## Picking one of the crystals of space group Pm by its maximum zone-centre phonon frequency without LO shift

Question: which of 12 crystals of space group Pm reaches a maximum zone-centre phonon frequency without LO shift of 885.9 cm⁻¹, within 20.0 cm⁻¹? Candidates are taken one by one and calculated with PET-OMAD-S in UPET.

The mean nearest-neighbour distance of each candidate is known from earlier calculations:

| candidate | mean nearest-neighbour distance (Å) |
|---|---|
| GaIn3SbN3 | 2.16 |
| RbLaAl2As2 | 2.76 |
| Hf2GeN4 | 1.94 |
| Si5GeSb8 | 2.63 |
| Ga5InAs4N2 | 2.20 |
| ScNbVMo | 2.64 |
| TaNbW2S8 | 2.39 |
| Zn2Pb2TeSe3 | 2.57 |
| ZrTiV2Si4 | 2.46 |
| Ti3NbSi4 | 2.47 |
| HfWO5 | 1.90 |
| Ga7BP8 | 2.23 |

Earlier results for crystals of space group Pm show that those with a larger mean nearest-neighbour distance mostly have a lower maximum zone-centre phonon frequency without LO shift. This guides the choice of the next candidate.

1. First calculated: Ga5InAs4N2, giving 513.4 cm⁻¹.
2. That is below the target, so the next candidate has a smaller mean nearest-neighbour distance: HfWO5, at 1.90 Å. It gives 889.3 cm⁻¹.

The result is within the tolerance. This is the crystal we were searching for.